To find a crystal among 9 films that contain cadmium whose ionisation energy is 5.460 eV, within 0.060 eV, we run r2SCAN+rVV10 calculations in the unnamed code for one candidate at a time. We begin from the band gap of each candidate, known from earlier calculations and shown in the table below.

```
candidate,crystal structure,film,band gap (eV)
CdSO4(100),Pmn2_1,13.0 Å,3.608
CdS(10-10),wurtzite,10.7 Å,1.843
CdPbTe2(11-20),R-3m,9.0 Å,0.822
BeCdTeSe(11-20),P3m1,12.5 Å,2.049
Ba4CdHgSn2(10-10),R-3m,3.5 Å,0.242
BeCdSn2P4(100),I-4,14.2 Å,0.168
CdPbSeS(11-20),R3m,8.3 Å,1.996
MgCdS2(11-20),P3m1,10.2 Å,2.842
CdO(001),rock salt,4.7 Å,0.415
```

For films that contain cadmium, a larger band gap mostly goes with a higher ionisation energy, as earlier results show. We use this to choose among the candidates. For CdO(001), the first candidate, the result is 5.011 eV. The result is too low. Following the rule of thumb, we pick CdPbTe2(11-20), which has a larger band gap of 0.822 eV, and obtain 5.002 eV. Contrary to the rule of thumb, CdPbTe2(11-20) takes us further from the target. The band gap alone does not decide the outcome. Being below the target, this points to a larger band gap, so we try CdPbSeS(11-20) at 1.996 eV. It yields 5.464 eV. It matches the target of 5.460 eV, and the search stops with this crystal.